The pressure required for a prescribed volume per atom in ReWS4 (P-6m2)

I ask at which pressure the volume per atom of ReWS4 (P-6m2) reaches 16.21 Å³, within 0.08 Å³, and answer this with rev-vdW-DF2 calculations in VASP 6.6.1. I could only run calculations at 0, 2, 4 and 6 GPa, so the answer is restricted to these settings.

I begin at 0 GPa, where I find 17.83 Å³.

At this point my result was too high. It is known that pressure lowers the volume per atom, so the next setting I chose was 2 GPa, and it yielded 17.09 Å³.

A straight line through the last two runs reaches the target at about 4.4 GPa. The nearest available setting is 4 GPa, which gives 16.61 Å³.

From a linear estimate based on the last two runs, I expect the target near 5.7 GPa. I run the closest available setting, 6 GPa, and obtain 16.23 Å³.

This is close enough to 16.21 Å³ to meet the tolerance, and I stopped there.